Search over shear strain between [010] and [001] for a chosen Fermi velocity of NbMo (Cmmm)

This search sought the shear strain between [010] and [001] giving NbMo (Cmmm) a Fermi velocity of 7.81 ×10⁵ m/s, within 0.01 ×10⁵ m/s. All runs used PBEsol with VASP. Runs were possible only at 0, +1.8, +3.6 and +5.4 %.

At 0 %, the first run gave 7.84 ×10⁵ m/s.

Since the opening run sat at the edge of the available settings and came out too high, only one direction was left to search. +1.8 % followed and returned 7.81 ×10⁵ m/s. This was within the tolerance, and the search for 7.81 ×10⁵ m/s ended after two runs.